**Which of the crystals of space group R3m that contain sulfur has the wanted density?**

Which of 12 crystals of space group R3m that contain sulfur has a density of 5.932 g/cm³, within 0.100 g/cm³? We calculate the density with PBE in Quantum ESPRESSO, one candidate at a time. The table gives the known mean atomic mass of every candidate.

| candidate | mean atomic mass (u) |
|---|---|
| CuSbS2 | 62.4 |
| ZnCdSeS | 72.2 |
| ZnHgS2 | 82.5 |
| Tl3AsS3 | 112.0 |
| MgZnS2 | 38.5 |
| Sn4SeS7 | 64.9 |
| KYTeS | 71.9 |
| MgZn4Se4S | 63.4 |
| Zr4SeS7 | 55.7 |
| MgZn4S5 | 44.6 |
| Pb4TeSeS2 | 137.4 |
| Al2CS | 24.5 |

We can use a trend from earlier results for crystals of space group R3m that contain sulfur: those with a higher mean atomic mass mostly show a higher density.

We start with MgZn4Se4S, which gives 4.490 g/cm³. Since the result is below the target, the next candidate should have a higher mean atomic mass. We choose ZnHgS2 (82.5 u), which gives 5.866 g/cm³. With this result inside the tolerance, the search stops here, after two runs.